The question is which of 13 crystals that contain aluminium has a minimum direct gap of 1.5 eV, within 0.1 eV. The minimum direct gap is calculated with LAK in VASP, one candidate at a time. The geometries come from an earlier relaxation with r2SCAN. The table gives the known mean atomic mass of each candidate.

| candidate | structure | mean atomic mass (u) |
|---|---|---|
| LiAlO2 | P3m1 | 16.5 |
| Al5GaSb3As3 | P3m1 | 66.2 |
| Al3In2AsP4 | R3m | 50.9 |
| AlS | Pnnm | 29.5 |
| Sr3AlAs3 | Cmce | 73.5 |
| Y5Al3N8 | C2/m | 39.8 |
| Al2GaSbAs2 | I-4m2 | 65.9 |
| Al2O3 | R-3c | 20.4 |
| Al2InBAs4 | Cm | 59.9 |
| AlIn2Sb3 | P3m1 | 103.7 |
| AlGaIn4N6 | Cm | 53.3 |
| AlAgO2 | Pna2_1 | 41.7 |
| Al2B3P2N3 | Cm | 19.0 |

The choice is guided by earlier results for crystals that contain aluminium, in which the minimum direct gap is mostly smaller where the mean atomic mass is higher.

First, Al2O3 is calculated, giving 7.5 eV.

Since the result lies above the target, the next candidate should have a higher mean atomic mass. The choice is Sr3AlAs3 (73.5 u), giving 1.5 eV.

This crystal matches the target, and the search ends here.